Finding the strain along [0001] under uniaxial stress at which CdZnS2 (R3m) reaches a chosen band gap

The task is to find the strain along [0001] under uniaxial stress at which CdZnS2 (R3m) has a band gap of 2.37 eV, allowing a deviation of 0.01 eV. To do so, we perform calculations with HSE06@PBE in GPAW. It should be mentioned that the crystal structures were taken from an earlier relaxation with r2SCAN. It should be kept in mind that runs are possible at -2.4, -1.6, -0.8 and 0 % and at no other settings.

At 0 %, the calculated value is 2.31 eV.

With the first run at an end of the range and its result too low, the remaining candidates lie on one side. −0.8 % is run next and gives 2.34 eV.

Assuming a straight line through the two most recent points, we expect the target at about −1.60 %. The run at −1.6 %, the nearest available setting, gives 2.37 eV.

Since this value is close enough to the target of 2.37 eV, the search is complete. It took three runs.